Screening crystals that contain ruthenium for a target shear modulus

Which of 12 crystals that contain ruthenium has a shear modulus of 59.5 GPa, within 4.0 GPa? The shear modulus is calculated with GFN1-xTB in tblite for one candidate at a time. The table below lists the volume per atom of every candidate, taken from earlier calculations.

| candidate | volume per atom (Å³) |
|---|---|
| RuO2 (Pa-3) | 9.716 |
| Ru3PbO8 (Cmmm) | 11.570 |
| NbRu3O8 (Cmmm) | 10.689 |
| RuO2 (rutile) | 10.551 |
| TaRu11 (R32) | 14.054 |
| NbRu11 (R32) | 14.262 |
| TiRu3O8 (C2/m) | 10.178 |
| NbRu3O8 (R-3) | 9.863 |
| Ru11W (R32) | 14.312 |
| CoRu7 (Amm2) | 13.551 |
| IrRu3O8 (P2/m) | 10.790 |
| IrRu3O8 (C2/m) | 10.787 |

The choice relies on earlier results for crystals that contain ruthenium: where the volume per atom is larger, the shear modulus is mostly higher. The search begins with IrRu3O8 (P2/m), which gives 70.3 GPa. A candidate with a smaller volume per atom should bring the value down. The next one is TiRu3O8, whose volume per atom is 10.178 Å³, and it gives 59.5 GPa. This crystal satisfies the search for 59.5 GPa. Total: two runs.